# Searching crystals of three elements for a wanted maximum zone-centre phonon frequency without LO shift

Using PBE+D4 in VASP, we calculate the maximum zone-centre phonon frequency without LO shift of 12 crystals of three elements one at a time until one comes to 147 cm⁻¹, within 20 cm⁻¹. The mean atomic mass needs no new calculation. The values for all candidates are these:

```
candidate                 mean atomic mass (u)
Al2SeS (P-6m2)                            41.2
Li2MgO2 (P-3m1)                           14.0
Al5CuS8 (F-43m)                           32.5
Ga2SiTe (P3m1)                            73.8
CaCdBr4 (P2/m)                            78.7
CaIn2Si2 (P4mm)                           65.2
Hg2TeSe (P-4m2)                          151.9
ZnCdSe2 (P3m1)                            83.9
KAgI2 (P-3m1)                            100.2
InBP2 (P-4m2)                             46.9
In2SeS (P-6m2)                            85.2
KCdF3 (cubic perovskite)                  41.7
```

Earlier results for crystals of three elements show that those with a higher mean atomic mass mostly have a lower maximum zone-centre phonon frequency without LO shift, and we use this to guide the choice.

For the first candidate, Al2SeS, the calculation gives 484 cm⁻¹. The result is above the target, so we pick a crystal with a higher mean atomic mass. KAgI2, at 100.2 u, gives 137 cm⁻¹. This is the crystal we were looking for, and the search ends here.